Using PBE in CP2K, we seek the biaxial strain in the (100) plane for which the strain normal to the plane of MgHgF4 (Cmmm) comes to 0.675 %, allowing a tolerance of 0.090 %. Because the runs could be performed only at -1.6, -0.8, +0.8 and +1.6 %, the search for the wanted value is restricted to these settings.

The first run, at +1.6 %, gives -0.842 %.

The value so far was too low. Because a crystal that is stretched in a plane usually gets thinner across it, the next run used -0.8 %, which gave 0.426 %.

A straight line through the last two runs reaches the target at about -1.27 %. The nearest available setting is -1.6 %, which gives 0.860 %.

Neither -1.6 % nor -0.8 % meets the target within the tolerance, even though these neighbouring settings give results on either side of 0.675 %. The smaller deviation belongs to -1.6 %, which gives 0.860 %, while a straight line between the two results reaches the target near -1.26 %.